**Adjustment of share of Cs replaced by K to reach a set mean nearest-neighbour distance for CsF (rock salt)**

Calculations with PBEsol in Quantum ESPRESSO were used to find at which share of Cs replaced by K the mean nearest-neighbour distance of CsF (rock salt) came to 2.95 Å, within 0.01 Å. The runs were restricted to the following settings: 0, 25, 50, 75 and 100 %.

The search began at 50 %, where the calculation gave 2.84 Å. With the result too low and no direction yet known, the next run was placed at 0 %. It gave 2.97 Å. Next came 25 %, between 0 % and 50 %, whose results lay on either side of the target. It gave 2.92 Å. The search ended without a matching setting. Between 0 % and 25 %, which were adjacent, the results bracketed 2.95 Å without either lying within the tolerance. The nearest value, 2.97 Å, belonged to 0 %. A straight line through both results crossed 2.95 Å near 10 %.